Which biaxial strain in the (0001) plane gives LaAuGe (P6_3mc) a mean nearest-neighbour distance of 2.784 Å, within 0.002 Å? Runs with r2SCAN+SOC in the unnamed plane-wave code settle it. Calculations can be done at -1.5, -0.75, 0, +0.75 and +1.5 % and at no other setting.

Starting at +0.75 % gives 2.809 Å. 0 % comes next, because stretching a crystal usually moves its atoms apart and the value so far is too high. It gives 2.797 Å. A straight line through the last two runs reaches the target at about -0.81 %. The nearest available setting is -0.75 %, which gives 2.785 Å. This is within the tolerance of the target, so the search ends.